To find the strain along [1-100] under uniaxial stress that brings the band gap of Zn2SeS (R3m) to 2.26 eV within 0.01 eV, a series of HSE06@PBE calculations was run in GPAW 26.7.0. Structural relaxation had been carried out in advance with PBE. Calculations are, however, available only at 0, +0.75, +1.5 and +2.25 %, so the answer must be drawn from these settings alone.

We begin at 0 %, which gives 2.37 eV.

+0.75 % is taken next, because the first run, made at the outermost setting, returned a value that was too high and so left only one direction open. The value at +0.75 % is 2.34 eV.

On a linear estimate, the target should be met at approximately +2.75 %. The closest setting on offer is +2.25 %, and there the result is 2.26 eV.

This agrees with the target of 2.26 eV to within the tolerance, and the search ends after three runs.